Finding the biaxial strain in the (10-10) plane at which Si5Ge7 (P3m1) reaches a set in-plane stress

The task is to find the biaxial strain in the (10-10) plane at which Si5Ge7 (P3m1) has an in-plane stress of 2.815 GPa, to within 0.600 GPa. I use r2SCAN in VASP for the runs. Runs are possible at -3, -1.5, +1.5 and +3 %, and at no settings outside this list.

Starting at −1.5 %, I get −3.178 GPa. At this point the result was too low. It is known that more stretching needs more tensile stress, so the next run used +3 % and gave 5.248 GPa. A linear estimate from the last two runs puts the target near +1.7 %, so I run at +1.5 %, the closest setting available. It gives 2.913 GPa. The search is complete after three runs, as the result falls within the tolerance.

Below is the full list of runs described above, from first to last.

| strain (%) | in-plane stress (GPa) |
|---|---|
| −1.5 | −3.178 |
| 3 | 5.248 |
| 1.5 | 2.913 |